Problem: at which strain along [1-100] under uniaxial stress does the volume per atom of Al2GaIn3N6 (P3m1) reach 13.11 Å³, within 0.01 Å³? We answer this with calculations using PBEsol in VASP 6.6.1. The allowed settings are -0.75, 0, +0.75 and +1.5 %, and no others.

We begin at 0 %. The result is 13.07 Å³.

Physics helps here: stretching a crystal usually gives it more volume. The current value is too low. So we move to +1.5 %. Its result is 13.16 Å³.

The linear estimate is +0.67 %. Of the available settings, +0.75 % is nearest. It yields 13.11 Å³.

The tolerance is met. The search took three runs.